Using SevenNet-l3i5 in SevenNet, we determined the biaxial strain in its plane required for the film height of Fe2SbPSe6 (single layer) to equal 3.206 Å within 0.020 Å. Runs are available at 0, +1.5, +3 and +6 % and at no other settings.

The search started at 0 %, where the value obtained was 3.698 Å.

An extreme setting was used for the first run, and its value exceeded the target. The remaining candidates therefore all lay to one side of it. Moving to +1.5 % gave 3.592 Å.

A straight line through the last two points reaches the target at about +7.0 %. The nearest available setting is +6 %, which gave 3.208 Å.

The result is within the tolerance, and no further runs were needed. In total the search took three runs.